Task: find the biaxial strain in the (001) plane at which the density of Ga3In2Sb5 (I-4m2) reaches 5.625 g/cm³, within 0.009 g/cm³. Calculations with PBEsol in Quantum ESPRESSO 7.5 answer this. The available settings are 0, +0.8, +1.6 and +2.4 %, and nothing in between can be run.

Run one: +2.4 %, giving 5.520 g/cm³. Current value: too low. It is known that stretching a crystal usually lowers its density. Accordingly, +1.6 % comes next and gives 5.558 g/cm³.

Drawing a straight line through the last two results puts the target at about +0.19 %. The run at 0 %, the nearest setting, gives 5.647 g/cm³. The target lies between the results at 0 % and +1.6 %. So +0.8 %, between them, comes next. It gives 5.600 g/cm³. Between 0 % and +0.8 %, two neighbouring settings, the result passes 5.625 g/cm³. Neither is close enough. 0 % is nearest, with 5.647 g/cm³. By a straight line, the target would be reached at about +0.37 %.